Which of 10 crystals of two elements comes to a Young's modulus of 46.13 GPa, within 7.00 GPa, was determined through successive SOGGA calculations in VASP, one candidate per run. Earlier calculations give the volume per atom for each candidate, as shown below.

```
candidate  structure  volume per atom (Å³)
InAs       rock salt                  22.2
PtPb2       fluorite                  24.8
HgS         wurtzite                  25.2
InP        rock salt                  20.0
ZrSe       NiAs type                  19.1
NiSe       NiAs type                  14.5
Nb3W           Fm-3m                  16.8
HfSe       NiAs type                  18.4
MnSe       NiAs type                  16.9
HgSe        wurtzite                  28.7
```

For crystals of two elements, earlier calculations indicate that the Young's modulus is mostly lower where the volume per atom is larger. The search made use of this.

The initial candidate, HfSe, has a calculated Young's modulus of 239.43 GPa. As the value is above the target, HgSe is chosen next for its larger volume per atom of 28.7 Å³, and it gives 38.18 GPa. The result lies below the target, and the search moves to a smaller volume per atom. For HgS (25.2 Å³) the calculation yields 42.94 GPa. This crystal is therefore the one that was sought, and the search ended there.